Target: a mean nearest-neighbour distance of 1.8406 Å for ZrSiO4 (I-4m2), within 0.0005 Å. Variable: biaxial strain in the (001) plane. Method: SevenNet-l3i5 in SevenNet 0.13.0. The calculations can be done at -3.6, -2.4, -1.2 and 0 % and at no other setting.

The first run is at 0 %. It gives 1.8498 Å. Because stretching a crystal usually moves its atoms apart and the current value is too high, the next setting to try is -2.4 %. This yields 1.8428 Å. The last two runs define a straight line. It hits the target near -3.2 %. The run at -3.6 %, the nearest setting, gives 1.8408 Å. That meets the tolerance, and the search stops after three runs.